Which of these 10 crystals that contain selenium has an effective electron mass of 0.20 mₑ, within 0.01 mₑ? I answered this with PBE calculations in GPAW with local orbitals, one candidate after another.

Earlier calculations give the following band gap for the candidates:

\begin{tabular}{lr}
\hline
candidate & band gap (eV) \\
\hline
Pb4Te3Se (P3m1) & 1.060 \\
MgHg3Sn2Se8 (C2) & 0.429 \\
Zn5Cd5Se8S2 (Cm) & 0.654 \\
Mg2Zn2TeSeS2 (Pm) & 1.027 \\
ZnCdSeS (Cm) & 0.996 \\
Mg2Cd2Te3Se (Pmm2) & 1.156 \\
Zn2Cd2Se3S (Fmm2) & 0.820 \\
Mg4Te2SeS (P3m1) & 1.496 \\
Cd5Te3Se2 (Cm) & 0.424 \\
SnPb2Se4 (Ama2) & 1.255 \\
\hline
\end{tabular}

Among crystals that contain selenium, a larger band gap has mostly gone with a larger effective electron mass in earlier results, so I let that guide which candidate to try.

The first run, on Zn5Cd5Se8S2, gives 0.08 mₑ. The value falls short, so the next candidate is ZnCdSeS, with the larger band gap of 0.996 eV. I get 0.11 mₑ. That is too low, so I take a crystal with a larger band gap: Mg2Cd2Te3Se, with 1.156 eV. It gives 0.12 mₑ. Too low, so I move to a larger band gap and pick Mg4Te2SeS (1.496 eV). The result is 0.20 mₑ. The result for Mg4Te2SeS is 0.20 mₑ, which meets the target. In total I made four runs.